## Screening crystals of four elements for a target minimum direct gap

We search 13 crystals of four elements for a minimum direct gap of 3.82 eV, within 0.10 eV, with one HSE06 calculation in VASP per candidate. Before the calculations, each structure was relaxed with r2SCAN+D3(BJ).

For all candidates, the mean atomic mass is known beforehand and listed below.

| candidate | structure | mean atomic mass (u) |
|---|---|---|
| GeSnBi4Se8 | Cm | 119 |
| GeSnSeS3 | P3m1 | 61 |
| ScH4NF4 | I4/mcm | 14 |
| WMo3Se4S4 | R3m | 76 |
| WMo3Te2S6 | Imm2 | 77 |
| Sc2BiSbTe6 | Pm | 119 |
| HfPtSe2S2 | P3m1 | 99 |
| WMoSe3S | P2_1/m | 91 |
| CuBiCl2O | Cmcm | 72 |
| GaTlTeSe | R3m | 120 |
| ZrSnSe2S2 | Pm | 72 |
| WMo3Se2S6 | Imm2 | 68 |
| PtSn2Se5S | Cm | 95 |

For crystals of four elements, earlier results indicate that the minimum direct gap is mostly smaller where the mean atomic mass is higher. This guides the choice.

The first candidate, GeSnBi4Se8, gives 0.23 eV. The value falls short of the target, so GeSnSeS3, with a lower mean atomic mass of 61 u, comes next and gives 1.36 eV. Since the result is too low, we turn to a lower mean atomic mass and take ScH4NF4 (14 u). It gives 8.22 eV. The search ended with no match. The guiding rule and the results so far place the mean atomic mass of the wanted crystal between 14 u and 61 u. No untried candidate lies in this interval. Closest result: GeSnSeS3, with 1.36 eV.